The task is to determine at which pressure the lattice parameter a of ReB2 (P6_3/mmc) comes to 2.8904 Å within 0.0009 Å. Each run is a PBEsol calculation in Quantum ESPRESSO. In this exercise the calculations can be carried out only at the settings 0, 1.5, 3 and 6 GPa, so the answer must be chosen from among these values.

Starting at 6 GPa, we find 2.8723 Å. So far the value is too low. Since pressure usually shortens the lattice parameters, the next setting should lie on the side that corrects this, and we therefore try 1.5 GPa, which gives 2.8857 Å.

A linear estimate from the last two points puts the target at roughly −0.1 GPa, so the next run is at 0 GPa, the nearest setting we can use. It yields 2.8903 Å. This falls within the tolerance, and with it the search ends after three runs in all.